Among 9 crystals of space group Imm2, a crystal with a band gap of 0.6 eV, within 0.1 eV, is sought. Each band gap comes from a PBEsol calculation in the unnamed code, done one candidate after another. From earlier calculations, the formation energy is known for every candidate:

| candidate | formation energy (eV/atom) |
|---|---|
| MgZn4S4O | -1.100 |
| Cu2SnS3 | -0.374 |
| Al5AsP4 | -0.548 |
| Ga5As4P | -0.331 |
| Zn3Te2Se | -0.478 |
| Mg2Zn2SiSnO8 | -2.127 |
| Cs5RbO6 | -1.095 |
| Ga2SbAsP2 | -0.065 |
| HfMoAs2 | -0.667 |

Guiding the choice here is a trend from earlier results for crystals of space group Imm2, in which a higher formation energy mostly comes with a smaller band gap.

First, Al5AsP4 is calculated, giving 1.3 eV. Too high. Next comes Ga2SbAsP2, whose formation energy is higher at -0.065 eV/atom, and it gives 0.0 eV. Drawing a straight line through the last two results points to a formation energy of about -0.288 eV/atom. Ga5As4P, with -0.331 eV/atom, is nearest among those left and gives 0.7 eV. This is within the tolerance of the target, so this crystal is the one sought.